Which of 11 crystals that contain tellurium has a Fermi velocity of 5.868 ×10⁵ m/s, within 0.200 ×10⁵ m/s? I calculate the Fermi velocity with r2SCAN in VASP 6.6.1, one candidate at a time. The geometries were fixed in advance by a relaxation with PBE, and these calculations used them as they were. The table below gives the mean atomic mass of each candidate, which is known in advance.

| candidate | structure | mean atomic mass (u) |
|---|---|---|
| Zn2TeSe | P4/mmm | 84.3 |
| AlAgTe2 | R-3m | 97.5 |
| InAuTeSe | R3m | 129.6 |
| Hg2TeSe | R-3m | 151.9 |
| BiTe | R-3m | 168.3 |
| MnCdTe2 | P4/mmm | 105.6 |
| KTiTeO | Pmm2 | 57.6 |
| GaInTe2 | R-3m | 109.9 |
| Cd2TeSe | R-3m | 107.8 |
| AlAuTe2 | R-3m | 119.8 |
| CrAuTe2 | P-3m1 | 126.0 |

Earlier results on crystals that contain tellurium link a higher mean atomic mass to a higher Fermi velocity in most cases, and I rely on that when picking candidates. My first calculation is for BiTe, and it gives 11.572 ×10⁵ m/s. To bring the value down, I go to a crystal with a lower mean atomic mass: AlAgTe2 (97.5 u). It gives 4.858 ×10⁵ m/s. If I draw a straight line through the last two results, the target falls at a mean atomic mass of about 108.2 u. The closest remaining candidate is Cd2TeSe, at 107.8 u, and it yields 4.199 ×10⁵ m/s. The rule of thumb fails for Cd2TeSe: its result lies further from the target. So the mean atomic mass is only part of the picture, and I keep searching. Since the value is too low, I choose a crystal with a higher mean atomic mass, namely InAuTeSe at 129.6 u. Its result is 4.409 ×10⁵ m/s. That is too low, so I turn to a crystal with a higher mean atomic mass: Hg2TeSe, whose mean atomic mass is 151.9 u. It gives 5.800 ×10⁵ m/s. This is the crystal I was looking for, so the search ends here.